### ZrTiPb2O6 (P4mm): the minimum direct gap as a function of the biaxial strain in the (001) plane

For ZrTiPb2O6 (P4mm), the minimum direct gap is to be brought to 2.640 eV, within 0.010 eV, by varying the biaxial strain in the (001) plane. Calculations with mBJ in VASP supply the values. The geometries come from an earlier relaxation with PBEsol. Only the settings -0.8, 0, +0.8 and +1.6 % can be computed.

Run one is made at 0 % and gives 2.809 eV. The value is above the target, but the direction of change is not yet known. At +1.6 %, a second run gives 2.641 eV. This is within the tolerance, and the search ends.